Using LAK in VASP 6.6.1, we search for the share of Ga replaced by Al at which the volume per atom of Li2GaRh (F-43m) equals 13.70 Å³ within 0.01 Å³. The settings you can choose from are 0, 25, 50, 75 and 100 %, and nothing in between can be run.

Our first run is at 75 %. The result is 13.61 Å³. This value is below the target. With only one point, the direction is not yet clear, so we try 50 % next and get 13.63 Å³. The result moved the right way without reaching the target. A run further on, at 25 %, gives 13.66 Å³. The last step went the right way but not far enough, so we go on to 0 %. It gives 13.70 Å³. This lies within the tolerance of the target, so no further runs are needed.